At which pressure does the change in volume per atom of BaRuO3 (cubic perovskite) reach -2.10 %, within 0.10 %? This is answered with PBEsol calculations in VASP. The available settings are 2, 4, 6 and 8 GPa. Runs at other values are not possible.

We start at 2 GPa and obtain -1.12 %. First run: extreme setting, value too high. Only the settings on one side remain, so 6 GPa comes next. Result: -3.07 %. A straight line through the last two runs reaches the target at about 4.0 GPa. The nearest available setting is 4 GPa, which gives -2.12 %. The run at 4 GPa gives -2.12 %, close enough to -2.10 %. The search is finished after three runs.